To find a crystal with a minimum direct gap of 6.34 eV, within 0.20 eV, among 9 crystals that contain fluorine, the candidates are calculated successively with HSE06 in VASP. The volume per atom of each candidate is known from earlier calculations and is listed below.

```json
[
  {"candidate": "Na3TeF", "structure": "Pm-3m", "volume per atom (Å³)": 20.6},
  {"candidate": "Ca4ClF7", "structure": "Pm", "volume per atom (Å³)": 15.9},
  {"candidate": "Rb3TeF", "structure": "Pm-3m", "volume per atom (Å³)": 34.3},
  {"candidate": "NaCdF3", "structure": "cubic perovskite", "volume per atom (Å³)": 16.9},
  {"candidate": "Cs3TeF", "structure": "Pm-3m", "volume per atom (Å³)": 40.5},
  {"candidate": "RbCdF3", "structure": "cubic perovskite", "volume per atom (Å³)": 17.7},
  {"candidate": "KCdF3", "structure": "cubic perovskite", "volume per atom (Å³)": 17.4},
  {"candidate": "BaSnF6", "structure": "R-3m", "volume per atom (Å³)": 15.4},
  {"candidate": "CsCdF3", "structure": "cubic perovskite", "volume per atom (Å³)": 18.4}
]
```

The choice is guided by a trend in earlier results for crystals that contain fluorine: those with a larger volume per atom mostly show a smaller minimum direct gap.

Ca4ClF7 is calculated first and gives 7.35 eV. This result is too high, so a crystal with a larger volume per atom is taken next: Na3TeF, with a volume per atom of 20.6 Å³. It gives 3.40 eV. Drawing a straight line through the two most recent results, the target corresponds to a volume per atom of approximately 17.1 Å³. The closest remaining candidate is NaCdF3, at 16.9 Å³, which gives 6.47 eV. This crystal thus satisfies the criterion, and the search ends here.